We asked at which thickness of a film with (100) faces the mean nearest-neighbour distance of ZrTiN (Cmmm) reaches 2.1146 Å, to within 0.0008 Å, and answered this with PBEsol calculations in the unnamed plane-wave code. Only the settings 3.5, 6.9, 10.4 and 13.9 Å are accessible in these calculations.

We started at 6.9 Å, which gives 2.1019 Å. Because the value is too low and one run gives no direction, we made a second run at 3.5 Å. This yields 2.1014 Å. The value moved away from the target instead of toward it. A run on the other side, at 13.9 Å, yields 2.1182 Å. The target therefore lies between the results at 6.9 Å and 13.9 Å, so the next run is at 10.4 Å, between the two. It gives 2.1143 Å. This is within the tolerance, so the search is complete.